Adjusting the share of O replaced by As to set the lattice parameter c of Y2O3 (P-3m1)

Calculations at the PBEsol level in the unnamed code were used to locate the share of O replaced by As at which Y2O3 (P-3m1) attains a lattice parameter c of 5.902 Å, to within 0.010 Å. Runs can be carried out only at 0, 3.7, 5.56 and 11.11 %, with no intermediate settings.

At 3.7 %, the initial run returns 5.808 Å. This falls below the target, so a second run at 0 % was needed to see which way to proceed, and it gives 5.785 Å. The direction proved wrong, so we continued at 11.11 %, on the opposite side, where the result is 6.001 Å. A straight line through the last two runs reaches the target at about 6.0 %. The nearest available setting is 5.56 %, which gives 5.905 Å. With this result inside the tolerance, the search stops, having taken four runs in total.